The search covers 9 gallium-doped crystals that contain phosphorus. The goal is a change in volume per atom within 0.07 % of 0.81 %, computed with r2SCAN in the unnamed code for one candidate after another. Earlier calculations give the distance to the site's neighbours of each candidate:

```
candidate   crystal structure                      defect  mean distance to neighbours (Å)
CdSnP2                  I-42d  Ga-doped, cell of 32 atoms                            2.401
Zn2Si2As3P                 C2  Ga-doped, cell of 48 atoms                            2.407
Al2AsP                   P3m1  Ga-doped, cell of 48 atoms                            2.420
MgSiP2                  I-42d  Ga-doped, cell of 64 atoms                            2.348
In6As5P                  P3m1  Ga-doped, cell of 48 atoms                            2.478
CdSiP2                  I-42d  Ga-doped, cell of 32 atoms                            2.344
AlInP2                   P3m1  Ga-doped, cell of 36 atoms                            2.412
CuPN2                   I-42d  Ga-doped, cell of 32 atoms                            1.890
BeCdSn2P4                 I-4  Ga-doped, cell of 32 atoms                            2.374
```

Earlier results for gallium-doped crystals that contain phosphorus show that those with a larger distance to the site's neighbours mostly have a smaller change in volume per atom. This guides the choice.

For Ga-doped In6As5P, the first candidate, the calculated change in volume per atom is -0.91 %.

The last result is below the target, so Ga-doped CdSiP2 follows, whose distance to the site's neighbours of 2.344 Å is smaller. It yields 0.84 %.

This crystal is the match, and the search concludes.